At which biaxial strain in the (0001) plane does the phonon-limited electron mobility at 300 K in the strained plane of SrGaGeH (P3m1) come to 285.2 cm²/(V s), within 0.6 cm²/(V s)? Calculations with PBEsol, run in Quantum ESPRESSO 7.5, are used to find out. For the mobility, the bands were fitted to HSE06 in VASP, and the electron–phonon couplings come from a GGA in Quantum ESPRESSO. Calculations are available only at 0, +0.5, +1 and +1.5 %.

The initial calculation, at 0 %, returns 294.1 cm²/(V s). A value above the target from the first run, taken at an end of the range, leaves only one direction open. Next in that direction is +0.5 %, with a result of 293.6 cm²/(V s). This moved towards the target but fell short. A run further on, at +1 %, gives 285.2 cm²/(V s). As this is within the tolerance around the target, the search ends.